The search covers 13 crystals of space group P3m1, looking for an effective electron mass of 0.31 mₑ within 0.02 mₑ. I calculated the effective electron mass for one candidate at a time, with PBE+D3(BJ) in Quantum ESPRESSO. Earlier calculations give the minimum direct gap for every candidate, listed here:

```
candidate,minimum direct gap (eV)
SiGeN2,1.452
Na2CuBr2Cl,1.581
SnPbP2,0.759
Ga4SeS3,1.376
Ga7InSe8,0.609
Ga4In4Se7S,0.460
BaGeCO,1.099
NaSbTe2,0.496
Ga3InS4,1.251
Mg2BrCl3,4.613
In4SeS3,0.647
Al4SeS3,2.373
Sn2I3Br,1.687
```

A helpful pattern from earlier work on crystals of space group P3m1 is that those with a larger minimum direct gap mostly have a larger effective electron mass. We can use that to decide which candidate to try.

1. The first candidate is NaSbTe2, and its effective electron mass comes out at 0.22 mₑ.
2. That is too low, so the next candidate should have a larger minimum direct gap: BaGeCO, with a minimum direct gap of 1.099 eV. It gives 0.14 mₑ.
3. Against expectation, the result for BaGeCO is further from the target. The minimum direct gap is evidently not the whole story, so the search continues. Since the value falls short, the next candidate is Al4SeS3, whose minimum direct gap of 2.373 eV is larger. The result is 0.52 mₑ.
4. Drawing a straight line through the last two points, the target should lie near a minimum direct gap of 1.669 eV. The closest remaining candidate is Sn2I3Br at 1.687 eV, which gives 0.38 mₑ.
5. From a linear estimate based on the last two results, a minimum direct gap of about 1.344 eV is needed. Among the remaining crystals Ga4SeS3, at 1.376 eV, is nearest to that. It gives 0.18 mₑ.
6. The last two results, joined by a straight line, reach the target at a minimum direct gap near 1.578 eV. Na2CuBr2Cl is the nearest remaining candidate, at 1.581 eV, and comes out at 0.31 mₑ.

That is close enough to 0.31 mₑ, so the search stops with this crystal.